The question here is at which biaxial strain in the (0001) plane the band gap of MoS2 (P6_3/mmc) reaches 2.448 eV, within 0.030 eV, and calculations with non-SCC DFTB+LJ in DFTB+ are used to answer it. All structures had first been relaxed with PBE+D3(BJ), and the present calculations were carried out on these relaxed structures. The calculations, however, can be carried out only at the settings -2.4, -1.6, -0.8 and 0 %, and the answer must therefore be sought among these values.

At 0 %, the starting point, the result is 1.860 eV. The search began at an end of the available settings, where the result proved too low. With every remaining option on the opposite side, the natural next step was -0.8 %, and it produced 2.090 eV.

A linear estimate from the last two results places the target at about -2.05 %, so the next run is made at -2.4 %, the closest setting available, and gives 2.442 eV. With this value inside the tolerance, the search comes to an end.